## Volume per atom of AlP (NiAs type) as a function of share of Al replaced by In

We want to know the share of Al replaced by In at which AlP (NiAs type) has a volume per atom of 16.09 Å³, to within 0.30 Å³. The runs below were done with r2SCAN in VASP. Results can be looked up for the settings 0, 12.5, 62.5, 75 and 100 %, but not for any intermediate setting.

We start at 12.5 %, which gives 16.62 Å³. Too high. Since one point says nothing about the direction, we make a second run at 0 %, which gives 15.93 Å³. Since this is within the tolerance, the search is complete.